The share of Zr replaced by Al giving ZrB2 (P6/mmm) a mean nearest-neighbour distance of 1.9911 Å (within 0.0060 Å) is sought. Each run uses LDA in ABINIT 10.8.3. Runs are available only at 0, 33.3, 66.7 and 100 %.

Run 1, at 0 %: 2.0441 Å.

Result of the first run is above the target. That run already sat at the limit of the range, so the search can only move one way. 33.3 % gives 1.9885 Å.

That meets the tolerance. No further runs needed.

Exactly 1.9911 Å would lie near 31.7 %, interpolating between the runs.